The task is to find the strain along the line at right angles to a shortest lattice vector under uniaxial stress at which the mean nearest-neighbour distance of GeBiSbTe4 (single layer) reaches 3.0060 Å, within 0.0001 Å. PET-OMat-S calculations in UPET provide the answer. The setup permits calculations at -2, -1, 0, +1 and +2 % and at no other settings.

The search begins at +2 %, which gives 3.0064 Å. The current result is too high, and stretching a crystal usually moves its atoms apart. The search therefore tries +1 % next and obtains 3.0063 Å. A straight line through the last two runs reaches the target at about -2.0 %. The nearest available setting is -2 %, which gives 2.9898 Å. The runs at -2 % and +1 % enclose the target. A run at 0 %, between the two, yields 3.0060 Å. This is close enough to 3.0060 Å to meet the tolerance, so no further runs follow.